### Finding the biaxial strain in the (111) plane at which Mn3Ge (Cu3Au type) reaches a target maximum atomic spin moment

Calculations with LAK in VASP were used to determine the biaxial strain in the (111) plane at which Mn3Ge (Cu3Au type) attains a maximum atomic spin moment of 3.460 μB, within 0.009 μB. Prior to these calculations, all structures were relaxed with r2SCAN. Only the settings -0.8, 0, +0.8 and +1.6 % are accessible in the present set of runs.

A first calculation at +0.8 % results in 3.386 μB. This is too low. Since one run does not show which direction to take, a second run was made at +1.6 %, giving 3.463 μB. The result agrees with the target of 3.460 μB within the tolerance, so the search stopped here. Between the runs, interpolation places 3.460 μB at about +1.569 %.